The aim is a mean nearest-neighbour distance of 1.9227 Å for GaAlN2 (P-4m2), within 0.0005 Å. The biaxial strain in the (110) plane required is searched for with PBE in VASP 6.6.1. Calculations are available for -1.5, -1, -0.5 and 0 % only.

The first calculation, at -1 %, results in 1.9164 Å.
It is known that stretching a crystal usually moves its atoms apart. As the current value is too low, -0.5 % is run next and gives 1.9195 Å.
A straight line through the last two runs reaches the target at about +0.02 %. The nearest available setting, 0 %, gives 1.9226 Å.
This is within the tolerance, and the search is ended.